The question is what pressure brings the mean nearest-neighbour distance of TiH2 (I4/mmm) to 1.898 Å, give or take 0.001 Å. It is settled by r2SCAN calculations in the unnamed plane-wave code. No setting other than 0, 2.5, 5 and 7.5 GPa can be run.

The search begins at 0 GPa, which gives 1.908 Å. 2.5 GPa is tried next because the value so far is too high and pressure usually brings the atoms closer together. The result is 1.898 Å. That meets the target of 1.898 Å within the tolerance, so no further runs are needed.